Which strain along [001] under uniaxial stress puts the volume per atom of WMoO6 (P2_1/m) at 14.360 Å³, allowing 0.020 Å³ either way? Runs with PBE in VASP provide the answer. Runs were possible at a fixed set of values, namely -3, -1.5, 0, +1.5 and +3 %.

We start at +1.5 %. The result is 14.578 Å³. A known effect guides the next step: stretching a crystal usually gives it more volume. The value so far is too high. So the search moves to -1.5 %. That run gives 14.348 Å³. This result is close enough to the target of 14.360 Å³. The search is over after two runs. By interpolation, the value would hit 14.360 Å³ exactly at roughly -1.34 %.